Which of 9 crystals of space group C222_1 has a minimum direct gap of 2.09 eV, within 0.20 eV? The minimum direct gap is calculated for one candidate at a time with HSE06@PBE in GPAW. Prior to these calculations, the structures were relaxed with PBEsol. For all candidates, the mean atomic mass is known in advance, as given in the following table.

<table>
<tr><th>candidate</th><th>mean atomic mass (u)</th></tr>
<tr><td>AlGa2Sb3</td><td>89</td></tr>
<tr><td>Na2ZnSiO4</td><td>25</td></tr>
<tr><td>NaLiAl2O4</td><td>18</td></tr>
<tr><td>AlGaInAs3</td><td>73</td></tr>
<tr><td>NaLiAl2S4</td><td>27</td></tr>
<tr><td>GeO2</td><td>35</td></tr>
<tr><td>Na2ZnGeO4</td><td>31</td></tr>
<tr><td>Ga2InP3</td><td>58</td></tr>
<tr><td>SnSiO4</td><td>35</td></tr>
</table>

Among crystals of space group C222_1, a higher mean atomic mass has mostly gone together with a smaller minimum direct gap in earlier results, and the choice of candidates is guided by this.

Starting with SnSiO4, we obtain a minimum direct gap of 4.86 eV. The result lies above the target. Moving to a higher mean atomic mass, we calculate AlGaInAs3 (mean atomic mass 73 u) and find 1.28 eV. A straight line through the last two results puts the target at a mean atomic mass of about 64 u. Of the crystals left, Ga2InP3 comes nearest, with 58 u, and gives 2.10 eV. This crystal is therefore the one that was sought, and the search ends after three runs.